### Searching point defects in crystals that contain tungsten for a given change in volume per atom

Of 10 point defects in crystals that contain tungsten, one is sought whose change in volume per atom is 0.5 %, within 0.1 %. Runs use PET-OMAD-S+D3(BJ) in UPET, one candidate after another.

From earlier calculations, the candidates have the following values of distance to the site's neighbours.

| candidate | crystal structure | defect | mean distance to neighbours (Å) |
|---|---|---|---|
| WMoSeS3 | Pm | P-doped, cell of 24 atoms | 2.4264 |
| WMoSe2S2 | P-6m2 | As-doped, cell of 24 atoms | 2.5485 |
| WMo3S8 | Pmm2 | Se-doped, cell of 24 atoms | 2.5008 |
| W2SeS3 | R3m | Sb-doped, cell of 24 atoms | 2.7151 |
| W4Te3Se5 | Cm | P-doped, cell of 24 atoms | 2.4320 |
| W2TeSe3 | P3m1 | 16.7% Sb | 2.7797 |
| WSe2 | Pmn2_1 | 6.25% Sb | 2.7861 |
| WMoTe2Se2 | P-6m2 | P-doped, cell of 24 atoms | 2.4465 |
| WSeS | P-6m2 | V-doped, cell of 24 atoms | 2.3470 |
| WTeSe | P-6m2 | Bi-doped, cell of 24 atoms | 2.8024 |

Earlier results suggest a rule for point defects in crystals that contain tungsten. Those with a larger distance to the site's neighbours mostly show a larger change in volume per atom, and the next candidate is picked accordingly.

P-doped WMoTe2Se2 is calculated first and gives −1.1 %. That is too low, so next comes a crystal with a larger distance to the site's neighbours: Sb-doped W2SeS3, at 2.7151 Å. It gives 2.9 %. A straight line through the last two results puts the target at a distance to the site's neighbours of about 2.5539 Å. Of those left, As-doped WMoSe2S2 comes nearest (2.5485 Å) and gives 0.5 %. The crystal matches the target of 0.5 %, so no further crystals need checking.